Aim: among 8 crystals that contain cobalt, find one with a mean nearest-neighbour distance of 2.4729 Å (tolerance 0.0060 Å). Each candidate is calculated in turn with PBEsol, using VASP. Before starting, the mean atomic mass of each crystal is available, as follows.

| candidate | mean atomic mass (u) |
|---|---|
| Co2NiCu (P-6m2) | 60.0 |
| Fe3CoPt3 (Cm) | 116.0 |
| CoNiSb2O6 (P4mm) | 45.7 |
| Al2CoNi (P2/m) | 42.9 |
| Co3Ni4Sn4 (P3m1) | 80.6 |
| MgCo6Ge6 (P6/mmm) | 62.6 |
| NbAlCoRu (P4mm) | 70.0 |
| CoRu (P-6m2) | 80.0 |

In earlier results for crystals that contain cobalt, a larger mean nearest-neighbour distance was mostly found together with a higher mean atomic mass. This steers the choice.

Started with CoNiSb2O6. Its mean nearest-neighbour distance comes out at 1.9399 Å. The value is too low, so the next pick has a higher mean atomic mass. Fe3CoPt3, with 116.0 u, gives 2.5629 Å. That is above the target. Moved to a lower mean atomic mass with Co3Ni4Sn4, at 80.6 u. Result: 2.4770 Å. This crystal meets the target of 2.4729 Å. Search ended after three runs.